At which share of Cd replaced by Hg does the mean nearest-neighbour distance of CdSe (wurtzite) come to 2.6271 Å, within 0.0007 Å? Calculations with Stillinger-Weber in LAMMPS answer this. No values are stored for settings other than 0, 16.7, 66.7, 83.3 and 100 %.

At 0 %, the starting run gives 2.6197 Å. With the first run at an extreme setting and a result below the target, there is no room to go further out. The search continues with 16.7 % and obtains 2.6208 Å. The last step went the right way but not far enough, so the next run goes further, to 66.7 %. It gives 2.6249 Å. A straight line through the last two runs reaches the target at about 94 %. The nearest available setting is 100 %, which gives 2.6344 Å. With the target somewhere between 66.7 % and 100 %, the next choice is 83.3 %, which gives 2.6285 Å. Between 66.7 % and 83.3 %, two neighbouring settings, the results bracket 2.6271 Å, but neither is within the tolerance. 83.3 % is the nearer of the pair and gives 2.6285 Å. Drawing a straight line between the two results suggests that the target would be reached at about 77 %.